**Matching a wanted volume per atom within crystals that contain tin**

Question: which of 10 crystals that contain tin has a volume per atom of 13.96 Å³, within 0.60 Å³? The volume per atom is calculated one candidate at a time with PBEsol in SIESTA. The table lists the mean atomic mass, known beforehand, for each candidate.

| candidate | mean atomic mass (u) |
|---|---|
| Hg2Sn2Te3Se (C2/m) | 138 |
| Si4Ge4SnC (R3m) | 53 |
| Co2AgSn (Pmm2) | 86 |
| WSiSn2O8 (R3m) | 48 |
| MgCuSn (half-Heusler) | 69 |
| LiAlSn2O6 (P4/mmm) | 37 |
| Cu2SnO4 (I-42m) | 44 |
| CuAgSn2 (P-3m1) | 102 |
| Ag2AuSn (F-43m) | 133 |
| SnS2O6 (Pa-3) | 31 |

The choice of candidates follows a trend seen earlier for crystals that contain tin. Those with a higher mean atomic mass mostly have a larger volume per atom.

The search starts at WSiSn2O8, which gives a volume per atom of 27.21 Å³. The result is too high. Moving to a lower mean atomic mass, SnS2O6 at 31 u gives 14.12 Å³. This crystal matches the target within the tolerance, which ends the search after two runs.